### Finding the biaxial strain in the (10-10) plane at which NbCrSe2 (P-6m2) has the desired strain normal to the plane

Runs with PBEsol in GPAW 26.7.0 were used to locate the biaxial strain in the (10-10) plane at which the strain normal to the plane of NbCrSe2 (P-6m2) equals 0.47 % to within 0.10 %. The set of possible settings is fixed: -2, -1, +1 and +2 %.

A first calculation at +1 % returns -0.48 %. So far the value is too low. The next setting follows from the fact that a crystal that is stretched in a plane usually gets thinner across it, which points to -1 %. Its result is 0.54 %.

With this result inside the tolerance, the search is complete after two runs. An interpolation between the runs puts the exact value of 0.47 % at roughly -0.86 %.